The question addressed here is which biaxial strain in the (001) plane yields an in-plane stress of 4.19 GPa for MnGe (P2_13), within 0.50 GPa. It is answered by PBEsol calculations in VASP 6.6.1. The set of settings for which runs are possible is limited to -1.5, -0.75, +0.75 and +1.5 %.

Starting at +0.75 %, the calculation yields 2.26 GPa. The last value was found to be too low. This points to the side of +1.5 %, because more stretching needs more tensile stress, and a value of 4.36 GPa was obtained with that setting. Since the deviation from 4.19 GPa is within the tolerance, this setting was accepted and the search was terminated after two runs. By interpolating between the calculated points, a setting of about +1.439 % is estimated for a value of exactly 4.19 GPa.